Target: a Debye temperature of 325.2 K (within 7.0 K) among 11 crystals of space group P4/mmm that contain ruthenium. Candidates are calculated one at a time with PET-OMAD-S using UPET. Earlier calculations give the volume per atom of each candidate, listed below.

```
candidate   volume per atom (Å³)
TiTa2Ru3                    15.0
Ti2NbRu3                    14.5
Ti2TaNbRu4                  14.8
TiAl2Ru3                    13.5
Ti2Ru3Mo                    14.2
RuOsSi2                     12.5
Al2CoRu                     12.3
Ta2NbRu3                    15.6
TaNbRu2                     15.6
Al2CuRu                     13.0
TiNbAl2Ru4                  14.0
```

Among crystals of space group P4/mmm that contain ruthenium, a larger volume per atom has mostly gone with a lower Debye temperature in earlier results. The choice of the next candidate relies on this, within crystals of space group P4/mmm that contain ruthenium only. Al2CoRu comes first and gives 570.8 K. This is too high, so a crystal with a larger volume per atom is next: Ta2NbRu3, with 15.6 Å³. It gives 297.8 K. The result falls short of the target. Next is TiTa2Ru3, whose volume per atom is smaller at 15.0 Å³, and it gives 320.3 K. This crystal is the one that was looked for. No further candidates are checked.